# Finding a wanted Young's modulus among crystals that contain titanium

The aim is to find, among 8 crystals that contain titanium, a crystal whose Young's modulus is 48 GPa within 10 GPa. We use PBE in the unnamed plane-wave code and calculate one candidate at a time. Here are the volumes per atom of the candidates, from calculations done before.

```
candidate          volume per atom (Å³)
K2TiAs2 (Ibam)                   32.136
TiMn2Mo (Heusler)                13.163
Ti5Nb2N7 (C2/m)                   9.943
TiNbAl2Ru4 (R-3m)                14.453
TiGeO4 (Cmmm)                    10.237
TiAlIr2 (P4/mmm)                 14.537
TiAlCu2 (P4mm)                   13.947
KScTi2O6 (Fm-3m)                 11.614
```

In earlier results for crystals that contain titanium, a larger volume per atom usually came with a lower Young's modulus. The search makes use of this.

1. First we calculate Ti5Nb2N7 and obtain 436 GPa.
2. Too high, so we pick a larger volume per atom. For K2TiAs2, with 32.136 Å³, we get 24 GPa.
3. This is too low, so we go to a crystal with a smaller volume per atom: TiAlIr2, whose volume per atom is 14.537 Å³. It gives 276 GPa.

The search ends here without a match. Going by the results so far and the rule that guided the search, the crystal we want should have a volume per atom between 14.537 Å³ and 32.136 Å³, but none of the candidates we have not yet tried falls in that range. The closest result was that of K2TiAs2, at 24 GPa.